Isotropic strain and the shortest interatomic distance of PbSe (rock salt)

We look for the isotropic strain that brings the shortest interatomic distance of PbSe (rock salt) to 3.064 Å (tolerance 0.008 Å), calculating with PBE in the unnamed plane-wave code. Only the settings -3.35, -3.29, -1.99, -1.37, 0, +0.29, +0.69 and +2 % are available for runs.

Starting at 0 %, the result is 3.109 Å. Stretching the lattice lengthens the bonds. With the value so far too high, the search continues at -1.37 %, which yields 3.066 Å. The result lies within the tolerance, and the search ends after two runs.